The task here is to find the biaxial strain in its plane at which Hf2TeSeS2 (single layer) has a mean nearest-neighbour distance of 2.6215 Å, allowing 0.0020 Å either way. The calculations use PBEsol in GPAW. The settings at which I am able to carry out runs are -2.4, -1.2, 0, +1.2 and +2.4 %.

The first run, at 0 %, gives 2.6022 Å.
My result is too low at this point. Since stretching a crystal usually moves its atoms apart, the next setting should be +1.2 %. It gives 2.6112 Å.
If I draw a straight line through the last two results, it meets the target near +2.6 %. I run the closest available setting, +2.4 %, and obtain 2.6202 Å.
The result is close enough to the target, so I end the search after three runs.